Which biaxial strain in the (0001) plane gives Mn2HgIr4Ge (R-3m) a maximum atomic spin moment of 3.513 μB, allowing 0.008 μB? The answer comes from calculations with PBEsol, run in FLEUR. All calculations start from structures that had been relaxed with PBE. Runs can only be done at -3, -1.5, 0, +1.5 and +3 %. Nothing in between is available.

The first run, at +1.5 %, gives 3.470 μB.

Too low so far, and one run alone gives no direction. At −1.5 %, the second run yields 3.389 μB.

A straight line through the two latest runs crosses the target at about +3.1 %. The run at +3 %, nearest to this, gives 3.509 μB.

This lies within the tolerance, and the search ends.